Our goal here is a band gap of 0.617 eV for Sr2MnO4 (I4/mmm), within 0.003 eV. We vary the strain along [110] under uniaxial stress and calculate each setting with PBEsol in VASP. The runs are limited to -2, -1, 0, +1 and +2 %, and nothing in between.

We begin with +2 %, which gives 0.502 eV. Starting at an end of the range, we get a value that is too low. That leaves one direction to search in. +1 % comes next and gives 0.546 eV.

A straight line through our last two results says about -0.6 %. We pick -1 %, the setting nearest to it, and get 0.615 eV. This one lands close enough to 0.617 eV, inside the tolerance, and the search ends.